Matching a target formation energy within crystals that contain vanadium

Which of 8 crystals that contain vanadium has a formation energy of −0.65 eV/atom, within 0.03 eV/atom? Formation energy is calculated one candidate at a time with PBE in SIESTA 5.4.2. The table gives the volume per atom of each candidate, taken from earlier calculations.

```
candidate          volume per atom (Å³)
TaNbV3Mn (R3m)                    14.71
VSiSnC (P3m1)                     18.30
VZn3 (Cu3Au type)                 13.86
VMoAs2 (P3m1)                     16.08
NbVN2 (Pmm2)                       9.89
TaVCN (P4/mmm)                    10.06
VNiSi4 (R-3m)                     14.33
VCo4Si10 (I4/mmm)                 13.56
```

For crystals that contain vanadium, earlier results link a larger volume per atom mostly to a higher formation energy, which guides the next choice.

1. Run 1 is TaNbV3Mn, with formation energy at −0.20 eV/atom.
2. The result is too high, so VCo4Si10 follows, its volume per atom smaller at 13.56 Å³. Result −0.35 eV/atom.
3. This is too high, so a crystal with a smaller volume per atom is taken next: TaVCN, whose volume per atom is 10.06 Å³. It gives −0.87 eV/atom.

The search stops here. Judging by the results so far and the rule that guided the search, the wanted crystal has a volume per atom between 10.06 Å³ and 13.56 Å³. None of the candidates not yet tried is in that range. The closest so far is TaVCN, with −0.87 eV/atom.